Locating the biaxial strain in the (0001) plane at which Si3Ge3N8 (P-6) attains a target minimum direct gap

For Si3Ge3N8 (P-6), the biaxial strain in the (0001) plane required for a minimum direct gap of 3.31 eV within 0.01 eV is located by successive PBEsol runs in VASP. Calculations are available only at the following settings: -2.25, -1.5, -0.75 and 0 %.

The first setting, 0 %, yields 3.04 eV. An extreme setting was tried first. Its result was too low, which leaves only the settings on one side of it. Of these, -1.5 % is run next and gives 3.26 eV. The target is not yet reached, though the direction is correct. At -2.25 % the result is 3.31 eV. This agrees with the target within the tolerance. The search ends after three runs.